The question is at which biaxial strain in the (001) plane the volume per atom of CdTe (zinc blende) reaches 34.630 Å³. A tolerance of 0.030 Å³ is allowed. Calculations with PBEsol in VASP answer it. The available settings are 0, +1, +2 and +3 %. No others can be used.

The first run is at 0 %. It gives 34.215 Å³. The value so far is too low. We know that stretching a crystal usually gives it more volume. The next setting is therefore +2 %. It gives 34.619 Å³. This is within the tolerance. The search ends.